The goal is a volume per atom of 8.162 Å³ for Co2MoB4 (Immm), within 0.030 Å³, by adjusting the biaxial strain in the (010) plane. The runs below were done with AM05 in VASP. Only the following settings can be run: -3, -1.5, 0, +1.5 and +3 %.

I started at 0 %, which gives 7.994 Å³. So far the result is too low, and because stretching a crystal usually gives it more volume, the search moves to +1.5 %. That run gives 8.146 Å³. This result is close enough to 8.162 Å³, and the search ends after two runs.